Search among films that contain nitrogen by ionisation energy

Which of 11 films that contain nitrogen has an ionisation energy of 5.431 eV, within 0.100 eV, is determined by calculating the ionisation energy for one candidate at a time with PBEsol in SIESTA. The geometries used here were obtained from an earlier relaxation with r2SCAN. Values of band gap from earlier calculations are available for all candidates. They are given below.

| candidate | crystal structure | film | band gap (eV) |
|---|---|---|---|
| ScGaN2(11-20) | P3m1 | 10.1 Å | 2.0 |
| Al3AsPN(010) | Imm2 | 3.7 Å | 1.3 |
| AlBSbN(11-20) | P3m1 | 6.8 Å | 0.3 |
| In5P3N2(11-20) | R3m | 3.9 Å | 1.6 |
| La2BiN(100) | P4/nmm | 9.5 Å | 0.5 |
| Ga2PN(11-20) | P3m1 | 7.0 Å | 1.1 |
| YSc4N5(100) | C2/m | 18.6 Å | 0.3 |
| AlN(110) | zinc blende | 9.3 Å | 2.7 |
| YWN3(001) | C2/c | 11.6 Å | 1.6 |
| In3AsPN(11-20) | P3m1 | 6.0 Å | 0.5 |
| Sc2AlN3(001) | I4/mmm | 6.5 Å | 0.6 |

Among films that contain nitrogen, a larger band gap has mostly gone with a higher ionisation energy in earlier results. The choice of candidate is guided by this.

Calculation of the first candidate, YSc4N5(100), yields 3.598 eV.

A larger band gap is sought because the last value is too low. The candidate YWN3(001) (1.6 eV) is taken and gives 5.390 eV.

This is the crystal that was looked for. The search is concluded after two runs.